The aim of this part of the work was to locate the share of N replaced by As for which the lattice parameter a of GaN (wurtzite) equals 3.937 Å within a tolerance of 0.030 Å. The calculations were carried out with PET-OMAD-S in UPET 0.3.1. Since runs are possible only at 0, 33.3, 50, 83.3 and 100 %, the answer is restricted to these values.

Starting at 100 %, we obtain 3.991 Å.

With the first run at the edge of the range giving too high a value, the search could continue in one direction only, and the run at 50 % then gave 3.573 Å.

As the target is bracketed by 50 % and 100 %, we next calculated at 83.3 %, which lies between them, and found 3.846 Å.

No available setting reached the target of 3.937 Å within the tolerance. Although it lies between the results for the adjacent settings 83.3 % and 100 %, both miss it, with 100 % coming closest at 3.991 Å. A straight line between the two results would reach the target at about 94 %.